# Dependence of the lattice parameter b of LaS (rock salt) on the share of La replaced by Sc

Calculations with PBEsol, performed in Quantum ESPRESSO, are used to find the share of La replaced by Sc at which LaS (rock salt) has a lattice parameter b of 3.825 Å, allowing a deviation of 0.020 Å. Calculations are available only at the settings 0, 33.3, 66.7 and 100 %.

The search begins at 100 %, where the result is 3.639 Å. The result of the first run, made at an end of the range, is too low. Only settings on one side are left, and 66.7 % comes next, giving 3.822 Å. Since this value is within the tolerance of the target value, no further runs are needed.